This search looks for the share of Si replaced by Ge at which the density of Si3Sn (P3m1) hits 5.4 g/cm³ to within 0.1 g/cm³, using PET-OMAD-S as implemented in UPET 0.3.1. Calculations can be done at 0, 33.3, 66.7 and 100 %, and at no other setting.

At 33.3 % the result is 4.3 g/cm³. We are below the target and do not yet know which way to move. So the next run is at 100 %, which gives 5.4 g/cm³. This is within the tolerance, and the search is complete after two runs.